Tuning the volume per atom of Ge (diamond) by strain along [110] under uniaxial stress

This search concerns Ge (diamond): which strain along [110] under uniaxial stress gives a volume per atom of 22.74 Å³, within 0.03 Å³? Each run is a PBEsol calculation in VASP 6.6.1. Only the settings -1, 0, +1 and +2 % are available, so the search is limited to these values.

First setting: 0 %. Result: 22.82 Å³. Because stretching a crystal usually gives it more volume and the current value is too high, the next setting to try is −1 %. This yields 22.68 Å³. Between the neighbouring settings −1 % and 0 % lies the target of 22.74 Å³, and neither result is within the tolerance. The nearest is −1 %, at 22.68 Å³. Linear interpolation between the two results places the target at roughly −0.6 %.